The question here is which of 8 crystals of space group Pm has a mean nearest-neighbour distance of 2.239 Å, within 0.010 Å. The mean nearest-neighbour distance is calculated one candidate at a time with PBE+D3 in CP2K.

The following table gives the mean atomic mass of all candidates, which is known beforehand.

| candidate | mean atomic mass (u) |
|---|---|
| Al2In4AsP5 | 62 |
| CuAg5Sn2 | 105 |
| Al3GaAs2P2 | 45 |
| Si3Ge8C | 56 |
| AlGa2InSb2As2 | 84 |
| AlIn5Sb4AsN | 98 |
| Ga3AlN4 | 37 |
| Si2Ge3Pb2C | 88 |

Among crystals of space group Pm, a higher mean atomic mass has mostly been found together with a larger mean nearest-neighbour distance in earlier results, so this helped decide which candidate to try next.

For the first candidate, Al2In4AsP5, the calculated mean nearest-neighbour distance is 2.462 Å. Since the result is above the target, a crystal with a lower mean atomic mass is chosen next. This is Al3GaAs2P2, whose mean atomic mass is 45 u, and it gives 2.398 Å. This is too high, so the next candidate has a lower mean atomic mass: Ga3AlN4, with 37 u. It gives 1.929 Å. Since no untried candidate has a mean atomic mass between 37 u and 45 u, which is where the results and the search rule place the wanted crystal, the search ends without a result. Al3GaAs2P2 came closest, with 2.398 Å.